Calculations with rVV10, run in the unnamed plane-wave code, are used to find the strain along [010] under uniaxial stress that brings the uniaxial stress of PH20C20S12O4F6 (P-1) to 0.062 GPa, allowing 0.010 GPa either way. The choice is limited, as the calculations can be carried out only at -1.5, -0.75, +0.75 and +1.5 %.

The opening run is made at -0.75 % and returns -0.005 GPa. Because more stretching needs more tensile stress, a value that is too low points towards +0.75 %. Running that setting yields 0.056 GPa. The result is within the tolerance, so the search finishes after two runs.